### Searching crystals that contain antimony for a target shear modulus

Among 12 crystals that contain antimony, we want the one that reaches a shear modulus of 13.00 GPa, within 1.00 GPa. We compute the shear modulus with PBE+D3(BJ) in VASP, one crystal after another. Earlier calculations already give the formation energy of each candidate, so we list them here.

```
candidate          formation energy (eV/atom)
GaAlSb2 (P-4m2)                       −0.0879
BiSbI3Cl3 (P3)                        −0.8581
Sb4Te3Se3 (P2/m)                      −0.1928
AgSbI4 (P3m1)                         −0.4004
BiSbS2I2 (Pmn2_1)                     −0.5912
BiSbBr6 (C2)                          −0.9034
NiSbTe4 (P2/m)                        −0.1144
Al2SbAs (P3m1)                        −0.1997
Al3SbAs2 (I-4m2)                      −0.2755
Sb2Te2Se (R3m)                        −0.1638
Sb4Se3S3 (P2/m)                       −0.2943
Al2SbAs (P-4m2)                       −0.2129
```

Among crystals that contain antimony, a higher formation energy mostly goes with a higher shear modulus, judging by earlier results. That guides our choice here. We start with NiSbTe4, and its shear modulus comes out at 20.38 GPa. Too high. We move to a lower formation energy and take Sb4Se3S3, whose formation energy is −0.2943 eV/atom. It gives 25.44 GPa. For Sb4Se3S3, the value drifts away from the target, which tells us formation energy is not the only thing that counts. We carry on with the search. Since we're above the target, we try BiSbS2I2, with its lower formation energy of −0.5912 eV/atom. It gives 12.64 GPa. This crystal fits 13.00 GPa, and the search ends here after three runs.